To find a crystal with a Young's modulus of 299.5 GPa (tolerance 8.0 GPa) among 13 crystals that contain lanthanum, we calculated candidates individually with PET-OMat-S in UPET 0.3.1. As a starting point, the following table gives the mean nearest-neighbour distance of each candidate from earlier calculations.

| candidate | mean nearest-neighbour distance (Å) |
|---|---|
| La2Pb (P6_3/mmc) | 3.373 |
| La2NiSiO6 (P4/mmm) | 1.997 |
| LaSi6 (Cmcm) | 2.497 |
| La2AlSi (Amm2) | 2.885 |
| CsLaSn2S6 (P4/mmm) | 2.731 |
| La4Bi3Sb (Pm-3m) | 3.317 |
| La2AlRuO6 (R-3) | 2.031 |
| La2ZnCu2Sn (Pc) | 2.676 |
| LaB6 (Pm-3m) | 1.859 |
| LaSn2Pb (P4/mmm) | 3.434 |
| LaZn2SnAs (P4/nmm) | 2.759 |
| La2MoO6 (P-31m) | 2.060 |
| LiLaAg (P-6m2) | 2.969 |

The choice of the next candidate was based on earlier results for crystals that contain lanthanum, in which a larger mean nearest-neighbour distance mostly accompanies a lower Young's modulus. Starting with La4Bi3Sb, we obtain a Young's modulus of 60.2 GPa. Next, LaB6 was chosen for its smaller mean nearest-neighbour distance of 1.859 Å, since the previous value was too low. It yields 295.6 GPa. The search among crystals stopped here, with the sought crystal identified after two runs.